The aim is to find the share of Si replaced by Ge at which Si3N4 (Fd-3m) has a lattice parameter a of 7.827 Å, to within 0.030 Å. Runs are made with MACE-MPA-0 in MACE. The available settings are 0, 33.3, 66.7, 83.3 and 100 %. Runs at other values are not possible.

We start at 66.7 % and obtain 8.113 Å. Too high. One run alone does not tell which way to move, so a second run follows at 0 %, giving 7.813 Å. Since this lies within the tolerance, the setting is accepted and the search ends. For exactly 7.827 Å, interpolation between the runs suggests a setting of about 3.1 %.